Adjusting the pressure to set the mean nearest-neighbour distance of Au2S (Pn-3m)

Calculations with PBEsol in Quantum ESPRESSO were made to find at which pressure the mean nearest-neighbour distance of Au2S (Pn-3m) would come to 2.233 Å, with a tolerance of 0.002 Å. Only the settings 0, 1, 2 and 4 GPa were open to calculation.

At 0 GPa, the first calculation yielded 2.265 Å.

The current result was too high. As pressure usually brings the atoms closer together, the setting was moved to 2 GPa, where the value came out at 2.248 Å.

A linear estimate from the last two runs placed the target near 3.8 GPa. The run was made at the nearest available setting, 4 GPa, and gave 2.233 Å.

With this value inside the tolerance, the search was complete after three runs.

The following table gathers all the runs in the order in which they were made.

\begin{tabular}{lr}
\hline
pressure (GPa) & mean nearest-neighbour distance (Å) \\
\hline
0 & 2.265 \\
2 & 2.248 \\
4 & 2.233 \\
\hline
\end{tabular}